# Matching a wanted ionisation energy within a set of films with (001) faces

The question is which of 8 films with (001) faces has an ionisation energy of 4.36 eV, within 0.10 eV. We calculate the ionisation energy one candidate at a time, with PBEsol in VASP 6.6.1. The table below gives the mean nearest-neighbour distance of the candidates, as found in earlier calculations.

| candidate | crystal structure | film | mean nearest-neighbour distance (Å) |
|---|---|---|---|
| ZrTiO4(001) | C2/m | 14.4 Å | 1.92 |
| SnSe(001) | rock salt | 8.9 Å | 2.88 |
| CaS(001) | rock salt | 8.5 Å | 2.79 |
| Mg2Cd3O5(001) | – | 12 Å, Mg at the surface | 2.20 |
| GeO2(001) | P4_12_12 | 5.4 Å | 1.70 |
| MgS(001) | – | 10 Å, Mg at the surface | 2.55 |
| NbNO(001) | P2_1/c | 5.1 Å | 1.91 |
| GeSnO4(001) | P-42_1m | 18.3 Å | 1.93 |

Among films with (001) faces, a larger mean nearest-neighbour distance has mostly gone with a lower ionisation energy in earlier results. We use this to decide which candidate to try. First we calculate ZrTiO4(001) and obtain 6.28 eV. Since the value is too high, we pick a candidate with a larger mean nearest-neighbour distance. That is MgS(001), at 2.55 Å, which yields 5.58 eV. That is too high, so we turn to a crystal with a larger mean nearest-neighbour distance: SnSe(001), whose mean nearest-neighbour distance is 2.88 Å. It gives 4.07 eV. If we draw a straight line through the last two results, the target falls at a mean nearest-neighbour distance of roughly 2.82 Å. The closest candidate left is CaS(001), at 2.79 Å, which yields 4.83 eV. Here the search comes to an end, and without a result. What the computations and the guiding rule tell us is that the mean nearest-neighbour distance of the wanted crystal lies between 2.79 Å and 2.88 Å. None of the candidates still untried sits in that range. For reference, the closest we got was 4.07 eV, for SnSe(001), across four runs in total.